Which of 11 crystals of space group I4/mmm has a maximum atomic spin moment of 6.72 μB, within 0.10 μB? We calculated the maximum atomic spin moment one candidate at a time with PBE+U in VASP. From earlier calculations, the candidates have the following values of volume per atom.

| candidate | volume per atom (Å³) |
|---|---|
| Ca4V3RuO12 | 11.51 |
| SrCo2F8 | 22.75 |
| Cs2MnHgF6 | 18.54 |
| Sr3Mn2O7 | 12.53 |
| Y4Ni3O10 | 11.28 |
| Ba4Ti2MnO10 | 14.05 |
| EuCr4Tl8 | 24.91 |
| Co3TeF12 | 15.99 |
| Ba2NbMnO6 | 13.89 |
| Ba2VAuO6 | 13.90 |
| Lu4Mn3O10 | 11.93 |

Among crystals of space group I4/mmm, a larger volume per atom has mostly gone with a larger maximum atomic spin moment in earlier results, and this guides which candidate to try.

1. The first candidate is Ba4Ti2MnO10, whose maximum atomic spin moment comes out as 3.50 μB.
2. The result is under the target, so the next choice was EuCr4Tl8, with its larger volume per atom of 24.91 Å³. It gives 6.76 μB.

The result falls within the tolerance, so this is the crystal the search was looking for.